We want to know at what pressure the mean nearest-neighbour distance of BiSb3Te4Se2 (Imm2) comes to 2.995 Å, give or take 0.001 Å. To find out, we run PBEsol in VASP. Runs can only be done at the following settings: 0, 0.5, 1 and 1.5 GPa.

We start at 0 GPa and get 3.002 Å. It helps to remember that pressure usually brings the atoms closer together. Our value is too high, so 1 GPa is the next setting on the right side, and it gives 2.989 Å. Drawing a straight line through the last two results, the target lies near 0.54 GPa. The nearest available setting, 0.5 GPa, gives 2.996 Å. That falls within the tolerance, so the search is finished.

The table below lists every run described above, in the order in which it was made.

```
pressure (GPa)	mean nearest-neighbour distance (Å)
0	3.002
1	2.989
0.5	2.996
```